I wanted to find out which of 12 crystals of space group Pm had a density of 5.8 g/cm³, within 0.1 g/cm³. The candidates were calculated one at a time with SevenNet-0+D3(BJ) in SevenNet.

The following table lists the candidates with their mean atomic mass, which did not need to be calculated.

| candidate | mean atomic mass (u) |
|---|---|
| Bi2Sb2TeSe2S3 | 104 |
| Ga3InAs4 | 78 |
| Li8Ge2SO7 | 19 |
| BaSrTe2O6 | 58 |
| HfSnSe2S2 | 87 |
| Sb2As2Te5Se | 111 |
| Ga3In5Se5S3 | 80 |
| Zr3HfSe6S2 | 83 |
| Bi4Te3Se3 | 146 |
| Sb8Se3S9 | 75 |
| Ga2BiSbTe6 | 124 |
| Si2GeN4 | 26 |

The choice was guided by earlier results for crystals of space group Pm, in which a higher mean atomic mass was mostly found together with a higher density. For the first candidate, HfSnSe2S2, the density was 6.2 g/cm³. The value was too high. The next candidate therefore had a lower mean atomic mass: Sb8Se3S9, with 75 u, which gave 5.3 g/cm³. A straight line through the last two results put the target at a mean atomic mass of about 82 u. Of the remaining candidates, Zr3HfSe6S2 came closest, with 83 u, and it gave 5.8 g/cm³. This identified the crystal that had been sought, so no more candidates were checked.